Using G0W0@PBEsol in VASP, I calculated the band gap for one candidate at a time, to find which of 11 crystals that contain magnesium reaches 3.889 eV within 0.200 eV. All structures had first been relaxed with r2SCAN, and the calculations were made on those.

The table below lists the mean atomic mass of each candidate, which was known beforehand:

| candidate | mean atomic mass (u) |
|---|---|
| MgHgTe2 (R3m) | 120.02 |
| CaMgSe2 (P4/mmm) | 55.58 |
| MgZnO2 (Pmc2_1) | 30.42 |
| MgCN2 (R-3m) | 16.08 |
| MgSe (zinc blende) | 51.64 |
| CaMgC2O6 (R-3) | 18.44 |
| Mg4BeCdTe6 (Cm) | 82.02 |
| MgPbS2 (P3m1) | 73.91 |
| Mg2HgPbSe4 (P3m1) | 96.54 |
| Mg3P2 (P-3m1) | 26.97 |
| MgAuSb (half-Heusler) | 114.35 |

Among crystals that contain magnesium, a higher mean atomic mass has mostly gone together with a smaller band gap in earlier results, and this guided the search.

Starting with MgAuSb, I obtained a band gap of 0.000 eV. Since this falls short of the target, I turned to a crystal with a lower mean atomic mass, namely CaMgSe2 (55.58 u), and obtained 2.224 eV. As the value was too low, I moved to MgZnO2, whose mean atomic mass of 30.42 u is lower. It gave 3.935 eV. This is the crystal sought. The search took three runs in total.